**Which pressure gives the wanted volume per atom for SiGeO4 (Imm2)**

I looked for the pressure at which SiGeO4 (Imm2) has a volume per atom of 16.5 Å³, within 0.2 Å³. The runs used PBE in VASP. The calculations can only be done at 0, 2.5, 5 and 7.5 GPa, so those are the values to pick from.

I began with a run at 0 GPa. It came out at 19.2 Å³.

We are too high at this point. It is known that pressure lowers the volume per atom. That points to 2.5 GPa, which gives 17.9 Å³.

A straight line through the two latest results hits the target near 5.2 GPa. The nearest setting is 5 GPa, and there the result was 16.6 Å³.

This lies within the tolerance of the target. The search took three runs.